# Setting the mean nearest-neighbour distance of InAgSe2 (I-42d) by adjustment of the thickness of a film with (110) faces

The question is at which thickness of a film with (110) faces the mean nearest-neighbour distance of InAgSe2 (I-42d) reaches 2.5541 Å, to within 0.0003 Å. Calculations with VASP 6.6.1 at the PBEsol level are used to answer it. Calculations are, however, available only at 6.4, 8.6, 10.7 and 12.9 Å, so the answer must be drawn from these settings alone.

Starting at 12.9 Å, one obtains 2.5710 Å. 10.7 Å is taken next, because the first run, made at the outermost setting, returned a value that was too high and so left only one direction open. The value at 10.7 Å is 2.5643 Å. The last step went in the right direction but not far enough, so the next run is at 6.4 Å, further on. It gives 2.5535 Å. As the target is bracketed by 6.4 Å and 10.7 Å, the next point is taken at 8.6 Å, within that interval, giving 2.5542 Å. This falls within the tolerance, and the search concludes after four runs.